Calculations with PET-OMAD-S in UPET 0.3.1 were used to find the biaxial strain in the (110) plane giving Pd (fcc) a mean nearest-neighbour distance of 2.711 Å, within 0.004 Å. Runs were possible only at the following settings: -3, -2, -1 and 0 %.

At 0 %, the first run gave 2.739 Å. The next setting, -1 %, was chosen on the side indicated by the fact that stretching a crystal usually moves its atoms apart, as the value so far was too high. It gave 2.712 Å. With this the target was reached within the tolerance. The search took two runs in total.